## Picking from films that contain cadmium the crystal closest to a target electron affinity

Which of these 13 films that contain cadmium has an electron affinity of 3.741 eV, within 0.040 eV? We find out by calculating one candidate after another with PBE in CP2K. Known band gaps of the candidates, from earlier calculations:

```
candidate          crystal structure                     film  band gap (eV)
MgCdSeS(11-20)                   R3m                    6.3 Å            2.2
CdGeSnO4(010)                      –  10 Å, Ge at the surface            1.5
CdZnS2(11-20)                    R3m                    8.0 Å            1.9
Cd3TeSeS(100)                   Imm2                    8.9 Å            1.2
ZnCdTeSe(11-20)                  R3m                    4.3 Å            2.2
CdHgS2(11-20)                    R3m                    8.4 Å            1.2
Cd5SeS4(11-20)                   R3m                    6.3 Å            1.7
Cd3Se2S(110)                  Cmc2_1                    4.2 Å            2.3
MgCdTe2(11-20)                  P3m1                    9.3 Å            2.0
CdPbTe2(11-20)                  R-3m                    4.5 Å            1.1
CdS(11-20)                 NiAs type                   15.3 Å            1.0
Zn2Cd2HgS5(11-20)                R3m                    4.1 Å            2.1
HgCdSe2(100)                  Pmn2_1                   11.0 Å            0.9
```

Earlier results for films that contain cadmium show that those with a larger band gap mostly have a smaller electron affinity. That guides the choice here.

The first crystal calculated is CdZnS2(11-20). Result: 4.122 eV. Too high, so we go to a larger band gap: Cd3Se2S(110) (2.3 eV), which gives 3.760 eV. That settles it. This crystal is the one looked for.